To find the pressure at which the density of In7Cu2Ag2Au (P2) comes to 9.1 g/cm³ (within 0.1 g/cm³), I ran r2SCAN calculations in VASP. The available runs are at 0, 2, 4 and 6 GPa, and computing at any other setting was not possible.

The first run, at 4 GPa, gives 9.5 g/cm³. The value so far is too high. Since pressure raises the density, the next setting to try is 2 GPa, which gave 9.3 g/cm³. Based on a straight line through the previous two runs, about 0.0 GPa should do it. Running at 0 GPa, the nearest option, gives 9.1 g/cm³. Close enough: the result is within tolerance, and three runs were needed in total.